At which strain along [001] under uniaxial stress does the volume per atom of CsPH2O4 (P2_1/m) come to 14.379 Å³, within 0.010 Å³? We answer this with PBEsol runs in the unnamed code. We can run the calculations only at -4.5, -3, -1.5 and 0 %.

Starting point 0 %. Result: 14.468 Å³. The current value is too high. Because stretching a crystal usually gives it more volume, the search continues with −3 % and gets 14.302 Å³.

A straight line through the last two runs reaches the target at about −1.6 %. The nearest available setting is −1.5 %, and it gives 14.383 Å³. This is within the tolerance, so the search stops here.